For NiCu (R-3m), we look for the strain along [1-100] under uniaxial stress giving a density of 9.515 g/cm³, accepting results within 0.006 g/cm³. The calculations use PBEsol in SIESTA. Only the settings -2.4, -1.6, -0.8 and 0 % are available for runs in this workflow.

We start at -2.4 %, which gives 9.582 g/cm³. Because stretching a crystal usually lowers its density and the current value is too high, the workflow selects -0.8 % as the next setting. It returns 9.529 g/cm³. This moves towards the target without reaching it. Continuing in the same direction, 0 % gives 9.500 g/cm³. Between -0.8 % and 0 %, which are neighbours among the available settings, the result passes through 9.515 g/cm³ without either run landing within the tolerance. The closest result is 9.529 g/cm³, from -0.8 %. Interpolating linearly gives an estimate of about -0.41 %.